Among 8 crystals of space group C2, a crystal with an effective hole mass of 0.7 mₑ is sought, with a tolerance of 0.1 mₑ. Each candidate is calculated in turn, using PBE in VASP.

For each candidate, the band gap is available from earlier calculations. The table that follows gives these values.

```json
[
  {"candidate": "SiGe2SnO8", "band gap (eV)": 2.8},
  {"candidate": "Al2B3As5", "band gap (eV)": 1.0},
  {"candidate": "Al2B3Sb5", "band gap (eV)": 0.7},
  {"candidate": "Zn2GeO3", "band gap (eV)": 2.0},
  {"candidate": "BaSrAg4O4", "band gap (eV)": 1.6},
  {"candidate": "LuScTa2O8", "band gap (eV)": 3.8},
  {"candidate": "Y2Sc3AlN6", "band gap (eV)": 0.5},
  {"candidate": "Al2B3P5", "band gap (eV)": 1.0}
]
```

Earlier results for crystals of space group C2 show that those with a larger band gap mostly have a larger effective hole mass. This guides the choice of candidates.

The first calculation is for LuScTa2O8. It yields an effective hole mass of 2.1 mₑ. The result is above the target. The next candidate, SiGe2SnO8, has a smaller band gap of 2.8 eV and gives 3.7 mₑ. With SiGe2SnO8, the search moved away from the target despite the rule of thumb. The band gap is only part of the picture. Since the result is too high, Y2Sc3AlN6 is chosen next for its smaller band gap of 0.5 eV. It yields 0.7 mₑ. The result meets the target of 0.7 mₑ within the tolerance. This crystal is the one sought, and the search ends after three runs.